## Searching crystals that contain aluminium for a target minimum direct gap

We seek, among 14 crystals that contain aluminium, a crystal whose minimum direct gap equals 1.187 eV to within 0.200 eV, calculating the minimum direct gap of each candidate in turn with ABINIT using PBE+D3(BJ). The structures had been optimised beforehand with PBEsol, a different method from that of the present calculations.

For all candidates the mean atomic mass is available in advance, as the following table shows.

```
candidate            mean atomic mass (u)
Ga3AlN4 (P3m1)                      36.52
AlInP2 (R3m)                        50.94
AlGa3In2P6 (P3m1)                   54.30
Al2O3 (R3m)                         20.39
Al2O3 (R-3)                         20.39
AlInO3 (R3c)                        37.96
Al4GaInP6 (C222)                    39.86
KAlTe2 (I4/mcm)                     80.32
Al2GaN3 (P3m1)                      27.62
Al4SbAs2P (I-4)                     51.31
Al2O3 (C2/m)                        20.39
Al2Ga2B3As7 (I-4m2)                 53.59
AlGa3In2N6 (P3m1)                   45.82
Al2O3 (R-3c)                        20.39
```

Earlier results for crystals that contain aluminium point to a common trend: where the mean atomic mass is higher, the minimum direct gap is mostly smaller. This relation guided the choice of candidates.

1. The first calculation, for Al2O3 (R-3c), returns 6.179 eV.
2. Too high a result leads next to AlGa3In2P6, whose mean atomic mass of 54.30 u is higher, and the calculation gives 0.741 eV.
3. Joining the last two results by a straight line suggests a mean atomic mass near 51.52 u. The nearest remaining candidate is Al4SbAs2P, with 51.31 u, for which the result is 1.100 eV.

This value matches the target of 1.187 eV within the tolerance, so this crystal is the one sought.